Calculations with r2SCAN in GPAW are used to find at which pressure the mean nearest-neighbour distance of InPd (CsCl type) comes to 2.777 Å, within 0.003 Å. Only the settings 0, 3, 6 and 9 GPa can be used.

The search begins at 0 GPa, which gives 2.832 Å. The last result is too high, and pressure usually brings the atoms closer together. The next setting is 3 GPa. It yields 2.812 Å. Drawing a straight line through the last two results gives about 8.2 GPa. At 9 GPa, the nearest setting, the result is 2.778 Å. The result meets the target of 2.777 Å within the tolerance. The search ends after three runs.